**Matching a required density within crystals that contain magnesium**

Which of 14 crystals that contain magnesium has a density of 3.766 g/cm³, within 0.060 g/cm³? The density is calculated with rigid-ion Morse in LAMMPS, one candidate at a time.

Each candidate is listed with its known mean atomic mass:

```
candidate            mean atomic mass (u)
Mg2ZnO3 (Pmmm)                       27.0
Mg2SiO4 (Imma)                       20.1
Mg2Si2GeO8 (C2/m)                    23.5
MgZn4O5 (I-4)                        36.6
MgCo3O4 (Amm2)                       33.1
MgSnO3 (I4/mcm)                      38.2
MgZnGe2O6 (Cm)                       33.1
Ca2MgZn3O6 (R3)                      33.0
MgSc2ZnAl2O8 (Imm2)                  25.8
MgZn5O6 (R3)                         37.3
Mg5ZnO6 (C2/m)                       23.6
MgZnO2 (Ama2)                        30.4
MgZnO2 (Pc)                          30.4
Mg2ZnO3 (P3m1)                       27.0
```

For crystals that contain magnesium, earlier results link a higher mean atomic mass to a higher density in most cases. The choice follows this rule.

1. The search starts with MgSc2ZnAl2O8, which gives 4.002 g/cm³.
2. This is too high, so the next candidate has a lower mean atomic mass: Mg5ZnO6, with 23.6 u. It gives 4.144 g/cm³.
3. The result for Mg5ZnO6 moved away from the target, against the rule of thumb, so mean atomic mass is not all that counts. Being above the target, this points to a crystal with a lower mean atomic mass, and Mg2SiO4, at 20.1 u, yields 3.378 g/cm³.
4. Following a linear estimate, the target should lie at a mean atomic mass of about 21.9 u. No remaining crystal is closer to this than Mg2Si2GeO8, at 23.5 u. Its result is 3.730 g/cm³.

This is within the tolerance, and the search stops at this crystal after four runs.